### The density across crystals of the CsCl type and the search for a target value

Which of 16 crystals of the CsCl type has a density of 6.475 g/cm³, within 0.300 g/cm³? The density is calculated for one candidate at a time with SevenNet-l3i5 in SevenNet. As a guide, the known values of the mean atomic mass are listed below for each candidate.

| candidate | mean atomic mass (u) |
|---|---|
| AgW | 146 |
| TiSi | 38 |
| CsI | 130 |
| TiFe | 52 |
| GaNi | 64 |
| ScCd | 79 |
| TiRu | 74 |
| ZrRu | 96 |
| TaNb | 137 |
| AlFe | 41 |
| TiAl | 37 |
| NbMo | 94 |
| AlPd | 67 |
| TiCu | 56 |
| ZrHf | 135 |
| LiBi | 108 |

The choice of the next candidate follows a tendency seen in earlier results for crystals of the CsCl type, where a higher mean atomic mass mostly goes with a higher density. A first calculation for TiSi yields 4.246 g/cm³. Because this is too low, the search moves to GaNi, a crystal with a higher mean atomic mass of 64 u. Its result is 8.617 g/cm³. From the last two results, a linear estimate suggests a mean atomic mass of about 51 u. We therefore calculate TiFe, whose mean atomic mass of 52 u is the closest left, and obtain 6.670 g/cm³. This crystal matches the target of 6.475 g/cm³ within the tolerance and is the one that was looked for.